Screening crystals of three elements by net spin moment per atom

We search 12 crystals of three elements for one with a net spin moment per atom of 0.172 μB, within 0.009 μB. Each candidate is calculated in turn with vdW-DF-cx in SIESTA. The crystal structures were relaxed beforehand with PBE+D3(BJ). The table below lists the density of states near the Fermi level of each candidate, taken from earlier calculations.

| candidate | structure | DOS within 0.2 eV of the Fermi level (states/eV per atom) |
|---|---|---|
| VSnSe4 | P2/m | 0.56 |
| NbVSe4 | P2/m | 0.55 |
| TiPtTe4 | P2/m | 0.57 |
| TiReSe4 | P-6m2 | 0.72 |
| VPtSe4 | C2/m | 0.41 |
| VSbS4 | P3m1 | 0.51 |
| NbVSe4 | P-6m2 | 0.60 |
| VWSe4 | P-6m2 | 0.25 |
| HfVTe4 | P2/m | 0.53 |
| TiVCl6 | P-31m | 0.67 |
| Mo2PTe2 | R-3m | 1.05 |
| NbReS4 | P-6m2 | 0.75 |

Earlier results for crystals of three elements show that those with a higher density of states near the Fermi level mostly have a smaller net spin moment per atom. This guides the choice of candidates.

For VPtSe4, the first candidate, the net spin moment per atom is 0.201 μB. This is too high, so we go to a crystal with a higher density of states near the Fermi level: VSbS4, whose density of states near the Fermi level is 0.51 states/eV per atom. It gives 0.178 μB. This crystal is the one we were looking for.